Calculations with CHGNet 0.3.0 in the chgnet package determine the mean nearest-neighbour distance of 15 crystals of four elements, one at a time, until one comes to 2.02 Å, within 0.02 Å.

Below, each candidate is listed with its known mean atomic mass.

```
candidate    structure  mean atomic mass (u)
CaSnSeO2          Amm2                 53.95
Mn2FeSnC        P4/mmm                 59.29
AlGa3Sb3As        Amm2                 84.54
NaYAsBr         P4/mmm                 66.68
ZrTi2MoN4          R3m                 42.37
ScFe2BiO6           R3                 46.16
ZnSnPF          P4/mmm                 58.52
BaSn2PbO6         Pmm2                 67.79
AlGa3In2As6       P3m1                 76.28
Ta3BiN4O4           Cm                 72.65
CoNi4Cu2Pt        P3m1                 76.98
WMoSi3Ge          Amm2                 72.78
LaTaN2F2        Cmc2_1                 64.31
BaHf2SnO6         Pmm2                 70.90
Mn4AlGaB4         C2/m                 35.97
```

Earlier data on crystals of four elements show that the mean nearest-neighbour distance is mostly larger where the mean atomic mass is higher. This holds for crystals of four elements and directs the search.

The search starts with AlGa3In2As6, which gives 2.52 Å. With the value too high, the next candidate is CaSnSeO2, with a lower mean atomic mass (53.95 u). It yields 2.34 Å. Since the value is above the target, Mn4AlGaB4 is chosen for its lower mean atomic mass of 35.97 u. Its result is 2.02 Å. This crystal meets the target of 2.02 Å, so the search stops here.